Dependence of the mean nearest-neighbour distance of NiCu (C2/m) on thickness of a film with (100) faces

We searched for the thickness of a film with (100) faces at which the mean nearest-neighbour distance of NiCu (C2/m) equals 2.442 Å to within 0.003 Å. All runs used MEAM as implemented in LAMMPS 22 Jul 2025. The accessible settings are restricted to 4, 8.1, 12.1 and 16.2 Å.

A first calculation at 8.1 Å yielded 2.478 Å. Since one run alone gives no direction and the value was too high, a second run followed at 12.1 Å. It yielded 2.488 Å.

The last change moved away from the target. We therefore turned to 4 Å, on the other side, and obtained 2.441 Å. This meets the tolerance. In total, the search required three runs.